## Finding a wanted maximum gap near the Fermi level among point defects in crystals that contain boron

We search 11 point defects in crystals that contain boron for one with a maximum gap near the Fermi level of 0.6 eV, within 0.1 eV. Each candidate is calculated in turn with GFN1-xTB in tblite. The table below lists the change in volume per atom of each candidate, taken from earlier calculations.

```
candidate,crystal structure,defect,change in volume (%)
B3AsN2,Cm,"Be-doped, cell of 36 atoms",0.0
B2AsN,P-4m2,"Te-doped, cell of 32 atoms",4.2
BAs,zinc blende,"Bi-doped, cell of 54 atoms",1.5
BN,P-6m2,"Si-doped, cell of 36 atoms",-0.8
B6PN5,R3,"C-doped, cell of 48 atoms",0.4
B2PN,Cm,"S-doped, cell of 24 atoms",6.9
B3AsP2,Pmm2,"Be-doped, cell of 24 atoms",1.4
GaB4P5,Cm,"Se-doped, cell of 30 atoms",1.8
B3PN2,Cm,"Si-doped, cell of 36 atoms",6.2
BP,R-3m,12.5% Ge,3.0
B6AsP5,Cm,6.67% Si,0.8
```

In earlier results for point defects in crystals that contain boron, a larger change in volume per atom usually came with a smaller maximum gap near the Fermi level. The search makes use of this.

1. The search begins with Be-doped B3AsP2. Its calculated maximum gap near the Fermi level is 1.7 eV.
2. Too high, so we pick a larger change in volume per atom. For BP with 12.5% Ge, with 3.0 %, we get 0.6 eV.

So this is the crystal that matches the target of 0.6 eV, and the search ends.